Exercise: at which strain along [010] under uniaxial stress does the minimum direct gap of LiYO2 (P2_1/c) reach 4.813 eV, within 0.007 eV? Calculations with r2SCAN in VASP answer this. Structures: relaxed with PBEsol before the calculations reported here. Only the settings -3.6, -2.4, -1.2 and 0 % can be used for runs.

The first run, at 0 %, gives 4.907 eV. An end setting was used first and its value is too high. Only one side is left to search, and −1.2 % comes next, with 4.871 eV.

The last two runs, joined by a straight line, meet the target at about −3.1 %. At −3.6 %, the nearest setting, the result is 4.799 eV. Between −3.6 % and −1.2 % the result crosses the target, so the next setting is −2.4 %. It gives 4.836 eV. The target 4.813 eV falls between the results for the adjacent settings −3.6 % and −2.4 %, and neither lies within the tolerance. The closest result is 4.799 eV, for −3.6 %. A linear estimate gives about −3.1 %.